**Al4As2PN (R3m): setting the mean nearest-neighbour distance by way of the pressure**

We want the pressure at which Al4As2PN (R3m) has a mean nearest-neighbour distance of 2.203 Å, give or take 0.003 Å. To find it we run PBEsol calculations with VASP 6.6.1. Keep in mind, though, that runs are possible at 0, 3, 6 and 9 GPa and nowhere in between.

Our opening run at 0 GPa yields 2.222 Å. The value so far is too high, and since pressure usually brings the atoms closer together, the next setting to try is 6 GPa, which gives 2.184 Å. Following a straight line through the last two results lands us near 3.0 GPa. Running at the closest setting, 3 GPa, we get 2.202 Å. That is close enough, and with three runs made the search is finished.